Target: a minimum direct gap of 0.71 eV for InAu7O4 (C2/m), within 0.01 eV, reached by adjusting the biaxial strain in the (100) plane. Each run is a PBE calculation in the unnamed plane-wave code. Runs are restricted to the settings -2, -1, 0, +1 and +2 %.

A first run at 0 % gives 0.64 eV.

The value is too low, and the direction to go is not yet clear. A second run at -2 % gives 0.50 eV.

A straight line through the two latest results meets the target at about +1.0 %. The setting +1 % is taken as nearest and gives 0.69 eV.

The step went the right way and fell short, so +2 % is tried next. It gives 0.71 eV.

The target of 0.71 eV is met within the tolerance. The search is complete after four runs.